### Selecting a crystal with a set Debye temperature from crystals that contain bismuth

The search covers 11 crystals that contain bismuth and looks for a Debye temperature of 206 K within 10 K. Each candidate is calculated in turn with MACE-MPA-0 in MACE.

Earlier calculations give the mean nearest-neighbour distance of each candidate:

```
candidate    structure  mean nearest-neighbour distance (Å)
Si2Bi2O7         Fd-3m                                1.948
Mg2BiSb3O12       Cmm2                                2.019
InCu2BiO4         P2/m                                1.949
AlRuBi2O6          R-3                                2.044
GdV2BiO8         I-4m2                                1.852
PdPt3Bi3Sb5         P1                                2.734
NaLiBi2O6         Cmmm                                2.196
K6BiAs          P4/mmm                                3.613
Cu2BiCl            R3m                                2.404
Ba2ScBiO6       P4/mmm                                2.281
Ta4Fe4BiSb3      P-43m                                2.557
```

Earlier results for crystals that contain bismuth indicate that those with a larger mean nearest-neighbour distance mostly have a lower Debye temperature, and the search uses this.

The first candidate is Ta4Fe4BiSb3, with a Debye temperature of 298 K. Since the value is too high, the next candidate is PdPt3Bi3Sb5, whose mean nearest-neighbour distance is larger (2.734 Å). Result: 204 K. This crystal is the one sought, and the search ends.